The aim was to identify the biaxial strain in the (001) plane at which GaRu (CsCl type) has a volume per atom of 13.362 Å³, within 0.020 Å³. To this end, TM calculations were carried out with VASP. Runs can be performed only at the settings -1.5, -0.75, 0, +0.75 and +1.5 %, and no intermediate values are accessible.

A first run at 0 % gave 13.455 Å³. The value obtained so far was too high. Since stretching a crystal usually gives it more volume, the search moved to -0.75 %, which gave 13.357 Å³. The search was completed after two runs, the setting -0.75 % giving 13.357 Å³, which satisfies the target.